The aim is a minimum direct gap of 3.163 eV (within 0.100 eV) among 12 crystals of space group P3m1. PBEsol calculations in GPAW treat one candidate at a time. Geometry relaxation had been carried out with PBE before these calculations.

Each candidate's mean atomic mass, available beforehand, is tabulated below.

```
candidate   mean atomic mass (u)
MgZn2SeS2                  49.69
ZnCd3Se4                   89.81
GaAl3N4                    25.84
Ba2SrTi3O9                 43.32
MgZn3S4                    43.59
ScGaN2                     35.67
La2YScO6                   50.77
Zn2CdS3                    56.56
Al2SbAs                    62.66
MgCd2Se3                   81.01
MgCd2S3                    57.55
MgCd2Te3                  105.32
```

Within crystals of space group P3m1, previous results link a higher mean atomic mass mostly to a smaller minimum direct gap. The next candidate is chosen with this in mind.

1. Starting with Zn2CdS3 yields 1.247 eV.
2. Next is GaAl3N4, whose mean atomic mass of 25.84 u is lower. Its result is 3.212 eV.

With this, the crystal sought is found after two runs.